**Finding the biaxial strain in the (001) plane that gives Ta6CN2 (C2/m) a chosen strain normal to the plane**

The question is this. At what biaxial strain in the (001) plane does the strain normal to the plane of Ta6CN2 (C2/m) reach -2.352 %, within 0.300 %? We answer it with r2SCAN calculations in VASP. Runs are only possible at -2.4, -1.2, +1.2 and +2.4 %.

To begin, we take -2.4 %. This yields 2.621 %. So far the value is too high. Since a crystal that is stretched in a plane usually gets thinner across it, the search moves to +1.2 %. The result is -1.265 %.

From the last two runs, a linear estimate gives roughly +2.2 %. The closest setting we can use is +2.4 %. There the value is -2.554 %. The target is met, so the search finishes.

The table below lists every run described above, in the order in which they were made.

| strain (%) | normal strain (%) |
|---|---|
| -2.4 | 2.621 |
| 1.2 | -1.265 |
| 2.4 | -2.554 |